Which of the 11 crystals of space group C2 has a band gap within 0.20 eV of 3.75 eV? I calculated the candidates in turn with SCAN, using VASP. Structural relaxation was carried out separately, with PBE, prior to these calculations.

Below, the candidates are listed with their mean atomic mass, known in advance.

\begin{tabular}{lr}
\hline
candidate & mean atomic mass (u) \\
\hline
Si2SnCO8 & 26.2 \\
Ge3Se2O4 & 48.9 \\
Sn3Se2O4 & 64.2 \\
CsGeI2Br & 107.8 \\
LuYSi2O7 & 39.3 \\
AlGaN2O8 & 21.1 \\
Si3Se2O4 & 34.0 \\
Ti3Se2O4 & 40.6 \\
BaCuB2O5 & 33.6 \\
Al8Ni2PtRu & 52.4 \\
PdPtF8 & 45.3 \\
\hline
\end{tabular}

The choice of the next candidate is guided by earlier results for crystals of space group C2, in which a higher mean atomic mass mostly coincided with a smaller band gap.

Starting with LuYSi2O7, the result is 5.18 eV. The value is too high. Moving to a higher mean atomic mass, the next candidate was Sn3Se2O4, with 64.2 u, and it gave 1.08 eV. A linear estimate from the last two points places the target near a mean atomic mass of 48.0 u. The closest remaining candidate is Ge3Se2O4, at 48.9 u, which yielded 1.39 eV. That is too low, so the next candidate should have a lower mean atomic mass: Ti3Se2O4, at 40.6 u. It gave 1.65 eV. After four runs, the search has not found a suitable crystal. The results and the guiding rule place the wanted mean atomic mass between 39.3 u and 40.6 u, yet no candidate left to try lies in that interval. The nearest value came from LuYSi2O7, with 5.18 eV.